## Matching a formation energy within crystals of space group P4/mmm

We search 11 crystals of space group P4/mmm for a formation energy of -1.060 eV/atom within 0.100 eV/atom, running PBE in CP2K 2026.2 for one candidate after another. The table lists the mean nearest-neighbour distance of each candidate, taken from earlier calculations.

```
candidate  mean nearest-neighbour distance (Å)
Rb5ICl4                                   3.41
Cs2AlAgI6                                 3.11
AgRu                                      2.65
CaRuSO2                                   2.22
K2CaIN                                    2.84
Ba2ScNbO6                                 2.20
TaVN2                                     2.13
SrCaTi2O6                                 2.11
HfRu2Ge                                   2.71
CaZr2PbO6                                 2.25
HfTaPb2O6                                 2.20
```

The choice of candidate follows a trend seen in earlier results for crystals of space group P4/mmm: a larger mean nearest-neighbour distance mostly comes with a higher formation energy.

For SrCaTi2O6, the first candidate, the calculated formation energy is -3.105 eV/atom. The result is below the target. We move to a larger mean nearest-neighbour distance and try HfRu2Ge (2.71 Å), which gives -0.522 eV/atom. A straight line through the two latest results suggests a mean nearest-neighbour distance of about 2.59 Å. The next run is for AgRu, at 2.65 Å, and gives 0.658 eV/atom. For AgRu, the result moved the wrong way. The mean nearest-neighbour distance is evidently not the only factor. Since the value is too high, we choose TaVN2, whose mean nearest-neighbour distance is smaller at 2.13 Å. The result is -1.062 eV/atom. This is the crystal the search was looking for.